## PtTeSe (P3m1): finding the right share of Te replaced by S for a target density of states near the Fermi level

Task: tune the share of Te replaced by S until PtTeSe (P3m1) has a density of states near the Fermi level of 0.259 states/eV per atom, within 0.009 states/eV per atom. All runs are PBE+D3(BJ) in GPAW 26.7.0. The available settings are limited to 0, 25, 50, 75 and 100 %, and the answer must be sought among these.

Starting point 75 %, result 0.240 states/eV per atom.

That is too low, and one run doesn't show which way to go, so we tried 50 % next. It gives 0.285 states/eV per atom.

No setting hits the target. 50 % and 75 % are neighbours and their results bracket 0.259 states/eV per atom, yet both miss the tolerance. Best of the two is 75 % with 0.240 states/eV per atom. Interpolating linearly, the target would be reached at about 64 %.